We have been working through 15 films that contain tin to find one with an electron affinity of 3.981 eV, within 0.100 eV, by calculating the electron affinity of each candidate in turn with PBE in VASP 6.6.1. Structural relaxation had already been carried out with PBEsol before these values were calculated.

For each of the candidates, the band gap is available from previous calculations, as shown below.

| candidate | crystal structure | film | band gap (eV) |
|---|---|---|---|
| SnC(11-20) | wurtzite | 8.9 Å, H-capped | 2.20 |
| Sn3N4(0001) | P6_3/m | 6.9 Å | 0.22 |
| Si4GeSn(010) | Imm2 | 8.0 Å, H-capped | 0.87 |
| Ge4SnTe5(010) | Cm | 8.4 Å | 0.50 |
| Si3Ge2Sn(11-20) | P3m1 | 8.1 Å, H-capped | 1.19 |
| Si3GeSn2(11-20) | P3m1 | 8.3 Å, H-capped | 1.22 |
| SnPbSeS(11-20) | R3m | 6.3 Å | 0.31 |
| Cd2SnO4(010) | Pbam | 14.9 Å | 0.59 |
| SnF2(001) | P4_12_12 | 10.3 Å | 2.91 |
| SnPb4TeSe4(11-20) | R3m | 8.7 Å | 0.80 |
| CuAgSnSe3(010) | Cm | 6.2 Å | 0.16 |
| SiGe3Sn2(11-20) | P3m1 | 8.4 Å, H-capped | 0.93 |
| SnPbTeS(11-20) | R3m | 8.6 Å | 0.86 |
| GeSnSeS(11-20) | R3m | 8.0 Å | 0.79 |
| SnSeS(110) | Imma | 10.6 Å | 0.57 |

Earlier results for films that contain tin show that those with a larger band gap mostly have a smaller electron affinity, and this was used to guide the choice of candidates.

For SnC(11-20), the first candidate, the electron affinity turned out to be 2.450 eV. As that fell short of the target, Si4GeSn(010) followed, a crystal with a smaller band gap (0.87 eV), and it gave 3.618 eV. The last two results, joined by a straight line, suggest a band gap of about 0.46 eV. The nearest remaining candidate is Ge4SnTe5(010) (0.50 eV), for which we found 3.999 eV. With this result the sought crystal had been found, and no further candidates were examined.